# Search over the pressure for a desired Fermi velocity of V (bcc)

The target is a Fermi velocity of 4.16 ×10⁵ m/s for V (bcc), to within 0.01 ×10⁵ m/s. Runs with PBEsol in Elk 10.4.9 at different values of the pressure are used to locate it. Only the settings 0, 1.5, 3 and 6 GPa were available for the runs.

Starting at 6 GPa, we obtain 4.24 ×10⁵ m/s. Since the value from the first run is too high and that run already used the end of the range, every remaining candidate lies on one side. The next candidate, 3 GPa, gives 4.17 ×10⁵ m/s. The result is close enough to the target of 4.16 ×10⁵ m/s, and the search stops after two runs.